This section searches 11 films that contain silicon for an ionisation energy of 4.83 eV, with a tolerance of 0.06 eV. Each candidate is calculated in turn with RPBE using VASP 6.6.1. All calculations start from structures relaxed beforehand with PBE.

Earlier calculations provide the band gap for all candidates. These values are collected below.

| candidate | crystal structure | film | band gap (eV) |
|---|---|---|---|
| SiGe2C3(010) | Cm | 9.6 Å | 0.2 |
| TiSiO4(110) | I4_1md | 6.6 Å | 2.1 |
| Si5Ge(100) | I-4m2 | 7.8 Å, H-capped | 1.3 |
| SiGe2C(11-20) | P3m1 | 7.2 Å | 0.2 |
| Si2GeC(100) | Pmn2_1 | 8.6 Å | 0.4 |
| BeSiN2(110) | I-42d | 5.8 Å | 3.0 |
| HfSiO4(110) | F-43m | 8.7 Å | 0.7 |
| Si3GeSn2(100) | Imm2 | 8.3 Å, H-capped | 0.8 |
| SiGe(110) | zinc blende | 6.0 Å, H-capped | 1.6 |
| SiGe5(11-20) | P3m1 | 4.0 Å, H-capped | 2.0 |
| SiGe2Pb(11-20) | R3m | 4.2 Å | 0.4 |

Earlier results for films that contain silicon show that those with a larger band gap mostly have a higher ionisation energy. This guides the choice of candidates.

The search starts with SiGe5(11-20), whose ionisation energy comes out as 4.91 eV. This result is too high, so the next candidate has a smaller band gap: Si5Ge(100), with 1.3 eV. It gives 4.69 eV. A straight line through the previous two results reaches the target at a band gap of about 1.7 eV. Calculating SiGe(110), the closest remaining candidate at 1.6 eV, gives 4.71 eV. After three runs, the search is closed without a result. The rule used to guide it, combined with the values found, requires a band gap between 1.6 eV and 2.0 eV, and none of the candidates not yet tried lies in that range. Of the crystals computed, SiGe5(11-20) came closest, with 4.91 eV.